**Which of the films with (0001) faces that contain oxygen has the wanted electron affinity**

This search covers 11 films with (0001) faces that contain oxygen. The target is an electron affinity of 3.906 eV, within 0.100 eV, and each candidate gets its own PBE0@PBE run in GPAW 26.7.0. The relaxed structures come from PBEsol.

For each candidate, the band gap is known from earlier calculations:

```
candidate,crystal structure,film,band gap (eV)
GeO2(0001),P3_121,9.5 Å,6.21
MgGeO3(0001),R-3,9.2 Å,6.27
Ga2O3(0001),R-3c,4.5 Å,4.88
SnO2(0001),P3_121,10.4 Å,4.07
Y2O3(0001),R-3c,5.0 Å,4.18
CO2(0001),P3_121,7.7 Å,8.43
Rh2O3(0001),R-3c,9.2 Å,2.39
Al3GaO6(0001),–,"9 Å, Ga at the surface",6.51
GaInO3(0001),R-3,9.4 Å,4.21
SiO2(0001),P3_221,7.3 Å,6.31
In2O3(0001),R-3c,7.3 Å,3.73
```

For films with (0001) faces that contain oxygen, those with a larger band gap mostly have a smaller electron affinity. We use this to choose the next candidate.

1. We calculate CO2(0001) first and get 2.604 eV.
2. Too low. Next is Al3GaO6(0001), whose band gap is smaller, at 6.51 eV. The result is 1.589 eV.
3. This breaks the rule of thumb: Al3GaO6(0001) lands further from the target. The band gap is only a rough guide. The search goes on. Since the result is too low, the next candidate has a smaller band gap: In2O3(0001), at 3.73 eV, giving 4.566 eV.
4. Fitting a straight line to the last two results points to about 4.35 eV in band gap. Among those left, GaInO3(0001) is nearest with 4.21 eV. Its result is 3.850 eV.

That is the crystal we were after. The search ends.